The aim of this search is to find which of 11 crystals of three elements has a maximum zone-centre phonon frequency without LO shift of 318.41 cm⁻¹, within 20.00 cm⁻¹. The maximum zone-centre phonon frequency without LO shift is calculated with PBEsol in the unnamed plane-wave code for one candidate at a time. The following table collects the mean nearest-neighbour distance of every candidate, taken from earlier calculations.

| candidate | structure | mean nearest-neighbour distance (Å) |
|---|---|---|
| Ge2Sn3C | P3m1 | 2.4192 |
| CuAg2Sn | Pm | 2.7982 |
| MgCd2Te3 | Imm2 | 2.7936 |
| Mo2SiGe | Cmmm | 2.5218 |
| In2AuPd2 | P3m1 | 2.6688 |
| Sr5TeSe4 | I4/m | 3.0765 |
| GeSnSe4 | P-42_1m | 2.5580 |
| ZnSnN2 | R3m | 2.0374 |
| NbWMo2 | Cmmm | 2.7115 |
| Zr4As4C | I4/mmm | 2.5040 |
| YSc2N3 | P2_1/m | 2.2471 |

Among crystals of three elements, earlier results show that those with a larger mean nearest-neighbour distance mostly have a lower maximum zone-centre phonon frequency without LO shift. This trend guided the choice of candidates.

Starting with Mo2SiGe, the calculated maximum zone-centre phonon frequency without LO shift is 402.40 cm⁻¹.

With the result too high, In2AuPd2 is chosen next for its larger mean nearest-neighbour distance of 2.6688 Å. It gives 208.02 cm⁻¹.

The last two results define a straight line that reaches the target at a mean nearest-neighbour distance of about 2.5853 Å. Of the candidates not yet calculated, GeSnSe4 (2.5580 Å) is closest, and its result is 209.27 cm⁻¹.

The search therefore ends here. Following the guiding rule and the values computed so far, a mean nearest-neighbour distance between 2.5218 Å and 2.5580 Å would be expected for the crystal sought, although no untried candidate falls between these two values. The nearest result, against a target of 318.41 cm⁻¹, was 402.40 cm⁻¹ for Mo2SiGe.